**Identifying a crystal with the required minimum direct gap among crystals that contain phosphorus**

Among 12 crystals that contain phosphorus, which one has a minimum direct gap of 0.30 eV, to within 0.06 eV? Candidates are calculated one after the other with r2SCAN in VASP. For all candidates, the volume per atom has already been calculated. The values are collected below.

```
candidate       structure  volume per atom (Å³)
In4SbAsP2           P-4m2                  28.6
AlTlAsP               R3m                  25.1
NbRuP        half-Heusler                  16.4
Al3GaSb2AsP            Pm                  25.2
Al2AsP              P-4m2                  21.6
BaCdPF             P4/nmm                  22.5
BaPH                  R3m                  24.8
Ga2AsP              P-4m2                  21.4
Mg3P2               Pn-3m                  21.4
Ga4As3P              Pmm2                  22.1
LuPO4            I4_1/amd                  11.5
In3As2P              P3m1                  27.5
```

The selection of candidates is guided by earlier results for crystals that contain phosphorus, in which a larger volume per atom mostly goes with a smaller minimum direct gap.

1. For Al2AsP, the first crystal considered, the calculation gives 1.81 eV.
2. The value lies above the target. The search therefore moves to Al3GaSb2AsP, whose volume per atom of 25.2 Å³ is larger, and obtains 1.14 eV.
3. Being above the target, this result points to a crystal with a larger volume per atom. In3As2P, whose volume per atom is 27.5 Å³, gives 0.33 eV.

This crystal meets the criterion, and no further candidates need to be examined.